Sn3Se2S4 (Cm): finding the biaxial strain in the (001) plane that gives a chosen minimum direct gap

The task is to find the biaxial strain in the (001) plane that gives Sn3Se2S4 (Cm) a minimum direct gap of 1.613 eV, to within 0.006 eV. The minimum direct gap is calculated with HSE06@PBE in GPAW. A separate relaxation with PBE+D3(BJ) supplied the crystal structures. The settings open to calculation are -2.25, -1.5, -0.75 and 0 %.

The search starts at 0 %, where the value is 1.737 eV. With the first run at the edge of the range and its value too high, one side of the range is closed. The next run is at −0.75 %. Its value is 1.699 eV. A linear estimate from the last two runs puts the target near −2.45 %. We run at −2.25 %, the closest available setting, and obtain 1.614 eV. This value is close enough to the target of 1.613 eV. No further run is needed.